The task is to find, among 13 single layers, one with an effective hole mass of 0.466 mₑ (within 0.030 mₑ). Candidates are calculated one by one using PBE+D3(BJ) in VASP. Earlier calculations give the minimum direct gap for each candidate:

| candidate | minimum direct gap (eV) |
|---|---|
| Sc2Te3 | 1.00 |
| Zr2Se3S3 | 0.47 |
| Hf2SnS6 | 1.61 |
| Al2SeS | 2.70 |
| Zr2Hf2Se3S5 | 0.70 |
| GaB3AsN3 | 0.73 |
| WMoSe3S | 1.53 |
| MgAl2S4 | 2.30 |
| GeSn2Se4S2 | 0.38 |
| HfS3 | 1.15 |
| W3MoS8 | 1.83 |
| HfSnSe4 | 1.05 |
| SrIBr | 4.49 |

We can use a trend seen before in single layers: a larger minimum direct gap mostly comes with a larger effective hole mass. It points to the next candidate.

We start with HfSnSe4 and get 0.267 mₑ.

The last result sits below the target. Next comes WMoSe3S, with its larger minimum direct gap of 1.53 eV, and it gives 0.542 mₑ.

That is above the target. A crystal with a smaller minimum direct gap should help, so HfS3 (1.15 eV) is next, giving 0.475 mₑ.

This is the one. No further candidates are needed.